# Finding the pressure that gives NiPt3Si3Ge (Pm) the wanted volume per atom

The question here is at which pressure the volume per atom of NiPt3Si3Ge (Pm) reaches 14.46 Å³, within 0.06 Å³. We answer it with PET-OMat-S calculations in UPET. The available settings are 0, 4, 8, 12 and 16 GPa, and no others can be run.

Starting at 0 GPa, we get 14.94 Å³. So far the result is too high. The physics helps here: pressure lowers the volume per atom. Following that, we go to 8 GPa, which gives 14.29 Å³.

With 0 GPa and 8 GPa on either side of the target, 4 GPa is the natural next step. It gives 14.59 Å³. So the target of 14.46 Å³ is bracketed by two neighbouring settings, 4 GPa and 8 GPa, without either being close enough. The closest result is 14.59 Å³, for 4 GPa. A linear estimate between the two puts the crossing at about 5.7 GPa.